**Solution: tuning the band gap of NaIO4 (I4_1/a) through the thickness of a film with (001) faces**

I search for the thickness of a film with (001) faces at which the band gap of NaIO4 (I4_1/a) comes to 5.407 eV, accepting a deviation of 0.020 eV. Each run is a PBE0@PBE calculation in GPAW 26.7.0. Before these calculations, I relaxed the crystal structures with r2SCAN. Runs are only possible at 5.9, 8.8, 11.7 and 14.7 Å.

At 8.8 Å I obtain 5.202 eV.

The result falls short of the target. I do not yet know the direction, so I try 5.9 Å next, giving 5.395 eV.

With this I have met the target of 5.407 eV after two runs.